Determination of the thickness of a film with (0001) faces yielding a specified band gap for GeO2 (P3_221)

Calculations with SCAN in VASP were used to find the thickness of a film with (0001) faces at which GeO2 (P3_221) attains a band gap of 4.10 eV, within 0.01 eV. Relaxation of the crystal structures had been carried out with r2SCAN before these calculations. Results can be obtained at 5.7, 7.6, 9.5 and 11.4 Å, and at no other settings.

Initially, a value of 4.07 eV was obtained at 9.5 Å.

As the value was too low and the direction of change was not yet known, a second run was made at 7.6 Å. It gave 3.29 eV.

As the value moved away from the target, the next run was placed at 11.4 Å, on the other side. It gave 4.10 eV.

As this falls within the tolerance, no further settings were examined.